The task is to pick, from 11 crystals of the CdI2 type, the one whose maximum zone-centre phonon frequency without LO shift is 230.4 cm⁻¹ within 9.0 cm⁻¹. We work through the candidates one by one, using rev-vdW-DF2 in CP2K.

For every candidate, the mean atomic mass is already known. The table lists it.

| candidate | mean atomic mass (u) |
|---|---|
| PdTe2 | 120.54 |
| NiTe2 | 104.63 |
| NbS2 | 52.34 |
| SnS2 | 60.94 |
| BaSn2 | 124.92 |
| BaGe2 | 94.20 |
| TiS2 | 37.33 |
| IrSe2 | 116.72 |
| SnSe2 | 92.22 |
| PtTe2 | 150.09 |
| VS2 | 38.35 |

When we look at earlier results for crystals of the CdI2 type, a higher mean atomic mass tends to go with a lower maximum zone-centre phonon frequency without LO shift. That gives us a sensible way to choose.

The first candidate is NiTe2, and its maximum zone-centre phonon frequency without LO shift comes out as 210.6 cm⁻¹. Since the value falls short, we look for a lower mean atomic mass. BaGe2 has 94.20 u, and its result is 195.4 cm⁻¹. Against our expectation, BaGe2 gives a result further from the target. Clearly more than the mean atomic mass matters here, and we carry on. We are below the target, so we go to SnSe2, whose mean atomic mass of 92.22 u is lower. This gives 228.8 cm⁻¹. This is within the tolerance of the target, so this crystal is the one we were looking for.